# Searching crystals that contain indium for a given minimum direct gap

There are 12 crystals that contain indium to choose from. We look for one with a minimum direct gap of 1.39 eV, within 0.10 eV, calculating one candidate at a time with PBEsol in Quantum ESPRESSO 7.5. The volume per atom of each candidate has been calculated before. The table that follows reports these results.

| candidate | volume per atom (Å³) |
|---|---|
| Al3InN4 (I4/mmm) | 9.52 |
| AlInBN3 (P2_1) | 9.89 |
| KInH2O2 (C2) | 13.76 |
| In2Ge2O7 (Fd-3m) | 10.56 |
| Na2LiInF6 (Fm-3m) | 13.01 |
| InCdPS (R3m) | 25.03 |
| AlInS3 (R3c) | 19.23 |
| Sc2InN3 (P4/mmm) | 11.63 |
| Y2GaInS6 (P-6m2) | 23.19 |
| Sc3AlIn2N6 (Cm) | 11.20 |
| GaIn2Cu3O6 (C2/m) | 12.63 |
| MgAlInO4 (R3m) | 11.17 |

Among crystals that contain indium, a larger volume per atom has in earlier results mostly gone together with a smaller minimum direct gap. The search draws on this tendency.

We begin with MgAlInO4, which gives 2.80 eV.

Since the value is too high, the next candidate should have a larger volume per atom. For KInH2O2 (13.76 Å³), the result is 0.20 eV.

By a linear estimate from the last two results, the target corresponds to a volume per atom near 12.57 Å³. The closest remaining candidate is GaIn2Cu3O6 (12.63 Å³), which yields 1.00 eV.

Through the two latest results we draw a straight line, which meets the target near a volume per atom of 12.08 Å³. We take Sc2InN3, with 11.63 Å³, and obtain 0.28 eV.

For Sc2InN3, the value moved the wrong way. So the volume per atom does not decide the matter alone. The search proceeds. Since the value is too low, the next candidate should have a smaller volume per atom. For Sc3AlIn2N6 (11.20 Å³), the result is 1.45 eV.

With 1.45 eV, Sc3AlIn2N6 lies within the tolerance. The search ends after five runs.